# Band gap across crystals of space group Pnma that contain oxygen: looking for a match

Goal: among 10 crystals of space group Pnma that contain oxygen, one with a band gap of 4.4 eV, within 0.2 eV. I run HSE06@PBE in GPAW 26.7.0 on the candidates one after the other. Before these runs, the structures were relaxed with PBE.

Candidates with their mean atomic mass, known in advance:

```
candidate  mean atomic mass (u)
Li3NO4                     12.4
Li3AsO4                    20.0
CdSnO3                     55.8
Li3PO4                     14.5
CaSeO3                     33.4
TaAsO5                     48.0
Ga2SiO5                    30.9
InBiO3                     74.4
LiTaO3                     47.2
HfO2                       70.2
```

From what I have seen before for crystals of space group Pnma that contain oxygen, the band gap tends to fall as the mean atomic mass rises. I pick candidates on that basis.

1. I started with Li3NO4 and got 7.5 eV.
2. That is too high, so next is a crystal with a higher mean atomic mass: CdSnO3, at 55.8 u. It gives 2.1 eV.
3. The last two results point, along a straight line, to a mean atomic mass near 37.3 u. I ran CaSeO3, whose mean atomic mass is 33.4 u, and got 5.6 eV.
4. By a straight line through the last two points, the target lies at a mean atomic mass of about 41.1 u. Of the candidates left, LiTaO3 is closest with 47.2 u. It gives 4.3 eV.

Good enough: this crystal meets the target, and it took four runs.